Search among crystals that contain magnesium for a target minimum direct gap

To identify which of 13 crystals that contain magnesium reaches a minimum direct gap of 4.519 eV, within 0.200 eV, the candidates are calculated in turn with WC in GPAW 26.7.0. The table below gives the mean atomic mass, which is known beforehand for each candidate.

```
candidate  structure  mean atomic mass (u)
MgH2          rutile                   8.8
MgF2          rutile                  20.8
MgPbTeSe        P3m1                 109.5
Mg2ZnCdO4     P4/mmm                  36.3
CaMg2Sb2       P-3m1                  66.4
MgGeP2         I-42d                  39.7
MgO        rock salt                  20.2
MgZnO2           R3m                  30.4
SrMgF4        P4/mmm                  31.3
MgZnCdS3        P3m1                  49.7
MgZnO2        Pmn2_1                  30.4
Mg2SeS          R-3m                  39.9
Mg4PI5         P-62m                  76.3
```

For crystals that contain magnesium, a higher mean atomic mass has mostly been found together with a smaller minimum direct gap. The next candidate is chosen on this basis.

The first candidate is MgZnO2 (R3m), for which a minimum direct gap of 1.609 eV is obtained. Too low a value is obtained, so the search moves to a lower mean atomic mass. For MgO, with 20.2 u, the result is 4.628 eV. The target is met by this crystal, so no further candidates are examined.